Setting the strain normal to the plane of NbS3 (P-1) by varying the biaxial strain in the (001) plane

At what biaxial strain in the (001) plane does the strain normal to the plane of NbS3 (P-1) reach 0.46 %, to within 0.10 %? We answer this with r2SCAN+D3(BJ) calculations in VASP 6.6.1. Since calculations could be done at -1.6, -0.8, +0.8 and +1.6 % only, the question must be answered among these values.

At +0.8 %, the starting point, the result is -0.50 %. The value so far is too low. Since a crystal that is stretched in a plane usually gets thinner across it, the next setting to try is -1.6 %, which gives 1.03 %. Fitting a straight line to the last two runs puts the target at about -0.71 %. We take -0.8 %, as close as we can get, and find 0.52 %. Since this is within the tolerance of the target value, the search is complete after three runs.